The mean nearest-neighbour distance of SiGe (zinc blende) is to be brought to 2.4268 Å, within 0.0008 Å, by varying the biaxial strain in the (001) plane. Each run is a PBE calculation in CP2K. The accessible settings are limited to -1.5, -1, -0.5 and 0 %.

The first run, at -0.5 %, gives 2.4218 Å. So far the value is too low, and stretching a crystal usually moves its atoms apart. Hence the next run uses 0 %. Result: 2.4270 Å. This lies within the tolerance of the target, so no further run is needed. Total: two runs.